The target is a density of states near the Fermi level of 1.19 states/eV per atom for TiW (P2_1/m), with a tolerance of 0.02 states/eV per atom. The setting varied is the thickness of a film with (001) faces. Each run uses r2SCAN in the unnamed plane-wave code. Calculations could be carried out at 5.1, 10.3, 15.4 and 20.5 Å and at no other settings.

At 10.3 Å, the calculation yields 1.30 states/eV per atom. The value is too high. A single run cannot show the trend, so we also run at 15.4 Å. That gives 1.26 states/eV per atom.

Moving further in the same direction, we run at 20.5 Å. It returns 1.20 states/eV per atom. The result is within the tolerance. No further runs are needed.